# Finding the biaxial strain in the (110) plane that gives TiAu4 (I4/m) a chosen volume per atom

The task is to find the biaxial strain in the (110) plane at which TiAu4 (I4/m) has a volume per atom of 17.289 Å³. A deviation of 0.020 Å³ is allowed. Each run uses r2SCAN in the unnamed code. The calculations can be done only at 0, +0.8, +1.6 and +2.4 %.

The first run is at 0 %. It gives 16.953 Å³. So far the result is too low. Since stretching a crystal usually gives it more volume, we move to +0.8 %. The result is 17.054 Å³. The last two runs give a linear estimate of about +2.66 %. The nearest available setting is +2.4 %. There we get 17.282 Å³. This value is close enough to the target. No further runs are needed.